Which biaxial strain in the (0001) plane brings Cd2HgF6 (P-3m1) to the target strain normal to the plane?

Using r2SCAN in VASP, we look for the biaxial strain in the (0001) plane at which Cd2HgF6 (P-3m1) has a strain normal to the plane of 2.1 %, give or take 0.4 %. The settings we can compute are limited to -3, -1.5, +1.5 and +3 %.

Our first run is at +1.5 % and gives -2.0 %. The value so far is too low. Since a crystal that is stretched in a plane usually gets thinner across it, the next setting to try is -3 %, which gave 4.6 %. The linear estimate from the last two runs is about -1.3 %. The nearest setting we can use is -1.5 %, and it gives 2.2 %. This is close enough to the target of 2.1 %, and the search ends after three runs.